Runs in CP2K with LDA are used to find the biaxial strain in the (11-20) plane at which the minimum direct gap of ZnCd7S8 (P3m1) comes to 0.859 eV, to within 0.010 eV. The choice is restricted to -0.8, 0, +0.8 and +1.6 %.

The search begins at 0 %, which gives 0.962 eV. Too high. The direction is not yet known, so a second run is made at +1.6 %. It gives 0.819 eV. Drawing a straight line through the last two results puts the target near +1.15 %. At +0.8 %, the nearest available, the value is 0.892 eV. No available setting reaches 0.859 eV within the tolerance. The target sits between the neighbouring settings +0.8 % and +1.6 %, and a straight line between their results meets it at about +1.16 %. The nearer of the two is +0.8 %, which gives 0.892 eV.